The task is to find the share of Ge replaced by C at which GeSn (zinc blende) has a density of 5.25 g/cm³, to within 0.06 g/cm³. The calculations use PW91 in VASP. The calculations can be set up for the following settings and no others: 0, 25, 50, 75 and 100 %.

The first run, at 25 %, gives 5.57 g/cm³. Since the value is too high and the direction is unknown, we try 50 %. This gives 5.88 g/cm³. Since the last change led away from the target, we try 0 % instead and obtain 5.27 g/cm³. The result lies within the tolerance, and the target of 5.25 g/cm³ is met after three runs.